Target: an effective hole mass of 0.277 mₑ within 0.020 mₑ, among 11 crystals of space group P3m1. Each candidate is calculated in turn with vdW-DF-C09 in SIESTA 5.4.2. Geometries come from a relaxation with PBE+D3(BJ).

Known minimum direct gaps of the candidates, taken from earlier calculations, are listed below.

<table>
<tr><th>candidate</th><th>minimum direct gap (eV)</th></tr>
<tr><td>Ga8TeSe7</td><td>0.52</td></tr>
<tr><td>WMo3SeS7</td><td>1.28</td></tr>
<tr><td>Zr2SeS3</td><td>1.00</td></tr>
<tr><td>W4Se7S</td><td>1.19</td></tr>
<tr><td>TiSnS4</td><td>0.56</td></tr>
<tr><td>WMoSe2S2</td><td>1.49</td></tr>
<tr><td>Mo2TeSe3</td><td>1.06</td></tr>
<tr><td>GeSn3Se4S4</td><td>0.58</td></tr>
<tr><td>In2SeS</td><td>0.46</td></tr>
<tr><td>WMoSe3S</td><td>1.32</td></tr>
<tr><td>Sn4Se5S3</td><td>0.80</td></tr>
</table>

Among crystals of space group P3m1, those with a larger minimum direct gap have mostly had a larger effective hole mass in earlier results, which guides the search. For WMoSe3S, the first candidate, effective hole mass is 0.860 mₑ. The result is too high, which points to a smaller minimum direct gap. The next candidate is therefore GeSn3Se4S4, with a minimum direct gap of 0.58 eV, and it gives 0.710 mₑ. Above the target, so a smaller minimum direct gap is tried next. Ga8TeSe7, at 0.52 eV, gives 0.271 mₑ. Close enough to 0.277 mₑ, so this is the crystal sought.